For TaNbCo6 (P4/mmm), the question is which biaxial strain in the (001) plane gives a mean nearest-neighbour distance of 2.538 Å, to within 0.001 Å. It is answered with PBEsol calculations in GPAW. Runs can be performed only at -1.6, -0.8, 0, +0.8 and +1.6 %.

A first run at -1.6 % yields 2.498 Å.

Because stretching a crystal usually moves its atoms apart, a value that is too low points towards 0 %. That setting yields 2.538 Å. That is close enough to 2.538 Å, and the search finishes here.